## Choice of the pressure for a given density of Co2CuAg3 (P2/m)

The aim is to find the pressure at which Co2CuAg3 (P2/m) has a density of 10.28 g/cm³, to within 0.02 g/cm³. Calculations use PBEsol in VASP 6.6.1. The available settings are 0, 1.5, 3 and 4.5 GPa. No other settings can be run.

The first run, at 0 GPa, gives 10.06 g/cm³. The last result is too low, and pressure raises the density. The next setting is 3 GPa. It yields 10.27 g/cm³. That is close enough to 10.28 g/cm³. No further runs are needed.